For InN (zinc blende), the thickness of a film with (110) faces is varied until the minimum direct gap reaches 0.68 eV within 0.04 eV. Each run is a PBE calculation in GPAW. No values are stored for settings other than 3.6, 7.1, 10.7 and 14.3 Å.

A first calculation at 14.3 Å yields 0.30 eV. A first run at the edge of the range gave a value that was too low. Because settings remain on one side only, 7.1 Å is tried next. It gives 0.67 eV. This is within the tolerance, so the search ends here.